The aim is to find the pressure that gives ZnS (P6_3mc) a minimum direct gap of 2.74 eV, to within 0.02 eV. We run calculations with LDA in SIESTA 5.4.2 to find it. The runs are limited to 0, 2, 4, 6 and 8 GPa.

We begin with a run at 0 GPa. It gives 2.39 eV.

The search started at one end of the range, and the result was too low. That leaves only the settings on one side. I chose 2 GPa for the next run. The result was 2.52 eV.

We draw a straight line through the last two results. It meets the target at about 5.4 GPa. So we run at 6 GPa, the closest available setting, and get 2.75 eV.

So the target of 2.74 eV is met within the tolerance. It took three runs.